**Searching among crystals of three elements for a crystal with a chosen band gap**

Calculations at the B3LYP level in PySCF 2.15.1 are used here to find, one by one, which of 12 crystals of three elements has a band gap of 2.344 eV, within 0.100 eV. Relaxation of the structures had been done with PBE before this step.

The table gives the known mean atomic mass of every candidate.

| candidate | structure | mean atomic mass (u) |
|---|---|---|
| Al3SbAs2 | Imm2 | 58.8 |
| Ga4As3P | P-43m | 66.8 |
| Hg2TeSe | P-4m2 | 151.9 |
| Cd2SeS | P6_3mc | 84.0 |
| Al4BiP3 | Amm2 | 51.2 |
| Hg2SeS | P6_3mc | 128.1 |
| Al3InAs4 | P-43m | 61.9 |
| Al3As2P | Imm2 | 43.6 |
| GaAlN2 | P-4m2 | 31.2 |
| B4As3N | Pmm2 | 35.3 |
| Al3SbAs2 | I-4m2 | 58.8 |
| Al4SbAs3 | Amm2 | 56.8 |

For crystals of three elements, earlier results indicate that band gap mostly falls where mean atomic mass is higher. The search uses this to pick candidates.

A first calculation on Al3As2P yields 2.957 eV. Since the result is above the target, Al3InAs4 is chosen next for its higher mean atomic mass of 61.9 u. Its result is 2.408 eV. Here the result is within the tolerance around the target 2.344 eV, so this is the crystal sought.